Calculations with PBE in VASP 6.6.1 were used to determine at which thickness of a film with (10-10) faces the density of states near the Fermi level of CuAuSn2 (P-3m1) comes to 0.467 states/eV per atom, within 0.007 states/eV per atom. Runs are available at 3.7, 7.5, 11.2 and 14.9 Å and at no other settings, which means the setting in question can only be one of these.

The first run, at 7.5 Å, gives 0.566 states/eV per atom.

Being too high, this value calls for a second run to settle the direction, made at 3.7 Å and giving 0.568 states/eV per atom.

The change took the value further from the target, so the next setting, 14.9 Å, lies on the other side. It gives 0.419 states/eV per atom.

The target now lies between the results at 7.5 Å and 14.9 Å, so the next run is made at 11.2 Å, between the two, and gives 0.465 states/eV per atom.

That is close enough to 0.467 states/eV per atom to fall within the tolerance, and no further runs were needed.